Among 13 crystals of space group Cm, I look for a maximum atomic spin moment of 0.469 μB within 0.060 μB. Each candidate is calculated in turn with PBEsol in SIESTA.

Earlier calculations give the density of states near the Fermi level for each candidate, as summarised below.

| candidate | DOS within 0.2 eV of the Fermi level (states/eV per atom) |
|---|---|
| Fe2NiCu | 0.7 |
| Co4NiCu5 | 1.0 |
| FeCo3B4 | 0.5 |
| CoNiCu | 1.1 |
| CoCu4Ag | 0.9 |
| Co2Ni3Cu2 | 1.1 |
| FeCo2NiB2 | 1.0 |
| Co4Cu | 1.0 |
| AlCo | 0.9 |
| FePt3B4 | 0.3 |
| Co3Ni3Pd4 | 1.2 |
| Co2NiCu | 1.2 |
| FeNi3B4 | 0.4 |

Earlier results for crystals of space group Cm show that those with a higher density of states near the Fermi level mostly have a larger maximum atomic spin moment. I use this trend to guide the choice of the next candidate.

I begin with Co4Cu and find a maximum atomic spin moment of 1.562 μB. Too high. A crystal with a lower density of states near the Fermi level comes next, namely FeCo3B4 at 0.5 states/eV per atom, which gives 0.541 μB. Following a straight line through the last two results, the target should lie near a density of states near the Fermi level of 0.5 states/eV per atom. The closest remaining candidate, FeNi3B4 at 0.4 states/eV per atom, gives 0.457 μB. The value agrees with 0.469 μB within the tolerance, so this crystal is the answer to the search.